## Finding the share of Zn replaced by Cd at which ZnS (zinc blende) reaches a target Grüneisen parameter

Which share of Zn replaced by Cd gives ZnS (zinc blende) a Grüneisen parameter of 0.80, within 0.02? Runs with PBEsol in Quantum ESPRESSO are carried out until this is settled. Runs are available at 0, 25, 50, 75 and 100 % and at no other settings.

Starting at 25 %, the value comes out as 0.74.

The value is below the target, and one run alone does not indicate the direction of change. A second run at 50 % gives 0.65.

From the last two runs, a linear estimate gives about 8 %. The next run is made at 0 %, the setting closest to it, with the result 0.80.

This result lies within the tolerance of the target, and the search ends here.

All of the runs discussed so far are collected in the following table, in the order of execution.

```
share replaced (%)  Grüneisen parameter at 300 K
25                                          0.74
50                                          0.65
0                                           0.80
```